At which biaxial strain in the (0001) plane does Cu5Au3Sb8 (P-3m1) have a mean nearest-neighbour distance of 2.7073 Å, within 0.0007 Å? This is determined with MACE-MPA-0 calculations in MACE. Calculations can be set up at -2, -1, 0, +1 and +2 % and at no other settings.

At 0 %, the result is 2.7129 Å.

The value is above target. To find the direction, the next run is at -2 %: 2.7228 Å.

From a straight line through the last two points, the target lies near +1.1 %. At +1 %, the nearest setting, the result is 2.7095 Å.

Right direction, too short a step. At +2 % the result is 2.7078 Å.

The target is met within the tolerance, which ends the search.